The task was to find the share of P replaced by Sb that brought the volume per atom of Al3In3As2P4 (Cm) to 30.9 Å³, within 0.3 Å³. Calculations were done with PBE in CP2K. The available runs covered 0, 25, 50, 75 and 100 % and no other settings.

We started at 25 %, which gave 26.1 Å³. As the value was too low and the direction unclear, we made a second run at 50 %. The result was 27.4 Å³. The last step went the right way but not far enough, so the next run was at 100 %. It gave 31.0 Å³. That result lay close enough to the target of 30.9 Å³, so no further runs were made.